At which biaxial strain in the (111) plane does the mean nearest-neighbour distance of CsHgF3 (cubic perovskite) reach 2.479 Å, within 0.002 Å? We answer this with r2SCAN calculations in GPAW. The choice of setting is limited to -3.6, -2.4, -1.2 and 0 %.

The first run, at 0 %, gives 2.490 Å.

The value so far is too high. Since stretching a crystal usually moves its atoms apart, the next setting is -1.2 %. It gives 2.478 Å. That is close enough to 2.479 Å. No further runs are needed.